Which biaxial strain in the (010) plane gives SrCo2O3 (Cmmm) a volume per atom of 13.57 Å³ within 0.03 Å³? Runs with PBE in VASP 6.6.1 answer this. Of all settings, only -1.6, -0.8, 0, +0.8 and +1.6 % can be used for runs.

First run at 0 % gives 13.42 Å³. It is known that stretching a crystal usually gives it more volume. With the value too low, this favours +1.6 %, which gives 13.72 Å³. By a straight line through the last two runs, the target lies at about +0.80 %. Run at +0.8 %, the nearest available: 13.57 Å³. The search is complete after three runs, as this result lies within tolerance.